Which of 16 crystals of space group Pm that contain nitrogen has an estimated Vickers hardness of 4.62 GPa, within 0.70 GPa? The estimated Vickers hardness is calculated with PET-OMAD-S in UPET, one candidate at a time.

Table: mean nearest-neighbour distance of each candidate, from earlier calculations.

| candidate | mean nearest-neighbour distance (Å) |
|---|---|
| GaAl3N4 | 1.8975 |
| In4As2PN | 2.3833 |
| Ga2In2AsN3 | 2.0549 |
| Si3GeSn2N8 | 1.7914 |
| Al2GaBP2N2 | 1.8666 |
| Si3Ge2SnN8 | 1.7880 |
| GaIn3As3N | 2.3180 |
| Ga7BN8 | 1.8255 |
| Al5GaN6 | 1.8969 |
| AlGa4In3N8 | 1.9665 |
| Al3InN4 | 1.9156 |
| Al3Ga2B3N8 | 1.7013 |
| AlIn3N4 | 2.0224 |
| Al2GaB5N8 | 1.6188 |
| AlIn7N8 | 2.0865 |
| Al2Ga2PN3 | 1.9681 |

The mean nearest-neighbour distance serves as a guide here, since earlier results for crystals of space group Pm that contain nitrogen show that a larger mean nearest-neighbour distance mostly comes with a lower estimated Vickers hardness.

First run: Ga2In2AsN3, giving 6.22 GPa.

The result is above the target. We move to a larger mean nearest-neighbour distance and take AlIn7N8 (2.0865 Å), which gives 8.30 GPa.

AlIn7N8 breaks the rule of thumb: its result lies further from the target, so more than the mean nearest-neighbour distance plays a part. Since that is too high, GaIn3As3N, with a larger mean nearest-neighbour distance of 2.3180 Å, is next. Result: 4.54 GPa.

This crystal is the one sought, and the search ends here.